**Searching crystals that contain oxygen for a target elastic constant C13**

The search covers 12 crystals that contain oxygen and seeks an elastic constant C13 of 130 GPa, within 4 GPa. The elastic constant C13 of each candidate is calculated separately with rigid-ion Morse in LAMMPS.

The mean nearest-neighbour distance of the candidates, as obtained in earlier calculations, is summarised in the following table.

```json
[
  {"candidate": "GeO2 (P4_2/mnm)", "mean nearest-neighbour distance (Å)": 1.896},
  {"candidate": "Mg4ZnO5 (I4/mmm)", "mean nearest-neighbour distance (Å)": 2.102},
  {"candidate": "Sr2ZrSnO6 (P4/mmm)", "mean nearest-neighbour distance (Å)": 2.214},
  {"candidate": "ZrSiGeSnO8 (I-4m2)", "mean nearest-neighbour distance (Å)": 1.725},
  {"candidate": "ZnSnO3 (R-3)", "mean nearest-neighbour distance (Å)": 2.013},
  {"candidate": "BaCaZr2O6 (P4/mmm)", "mean nearest-neighbour distance (Å)": 2.244},
  {"candidate": "SrCaTi2O6 (P4/mmm)", "mean nearest-neighbour distance (Å)": 2.095},
  {"candidate": "MgZn2SiO5 (P4/nmm)", "mean nearest-neighbour distance (Å)": 1.791},
  {"candidate": "Sr3Al2O6 (I4/mmm)", "mean nearest-neighbour distance (Å)": 2.033},
  {"candidate": "BaO (NiAs type)", "mean nearest-neighbour distance (Å)": 2.760},
  {"candidate": "LiAlSn2O6 (R3)", "mean nearest-neighbour distance (Å)": 1.967},
  {"candidate": "Ca2TiSiO6 (P4/mmm)", "mean nearest-neighbour distance (Å)": 1.993}
]
```

Among crystals that contain oxygen, a larger mean nearest-neighbour distance mostly goes with a smaller value of elastic constant C13, according to earlier results. The search makes use of this.

1. For Mg4ZnO5, the first candidate, the calculation gives 108 GPa.
2. To raise the value, the next candidate is LiAlSn2O6, with a smaller mean nearest-neighbour distance of 1.967 Å. Its result is 95 GPa.
3. With LiAlSn2O6, the result moved away from the target. The mean nearest-neighbour distance is therefore not all that counts, and further candidates are needed. Because the result is too low, ZrSiGeSnO8 is calculated next. Its mean nearest-neighbour distance of 1.725 Å is smaller, and it yields 128 GPa.

With this result the search for a crystal matching 130 GPa is complete.